Finding the thickness of a film with (11-20) faces that gives ZnBe3Te2S2 (R3m) a target ionisation energy

For ZnBe3Te2S2 (R3m), the thickness of a film with (11-20) faces is changed until the ionisation energy comes to 5.74 eV, within 0.03 eV. Method: r2SCAN. Program: the unnamed code. Runs are available only at 3.8, 5.8, 7.7 and 9.6 Å.

The first run is at 5.8 Å. It gives 5.86 eV.

That is too high. One run does not show which way to go. A second run is made at 7.7 Å. It gives 5.74 eV. This meets the target of 5.74 eV. No further runs.